Adjusting biaxial strain in the (0001) plane to reach a chosen mean nearest-neighbour distance in LaAl2Ge2 (P-3m1)

Goal: a mean nearest-neighbour distance of 2.6913 Å (within 0.0030 Å) for LaAl2Ge2 (P-3m1), to be reached by adjusting the biaxial strain in the (0001) plane. All runs used PET-MAD-S 1.6 in UPET. Settings available for the runs: -1.5, -0.75, 0, +0.75 and +1.5 %. Nothing in between could be run.

Started at 0 %. Result: 2.6667 Å.
The value so far was too low. Since stretching a crystal usually moves its atoms apart, the next run used +1.5 %, on the side this pointed to, and gave 2.6915 Å.
That met the target within the tolerance. The search was closed after two runs.
Interpolated between runs: exactly 2.6913 Å at about +1.488 %.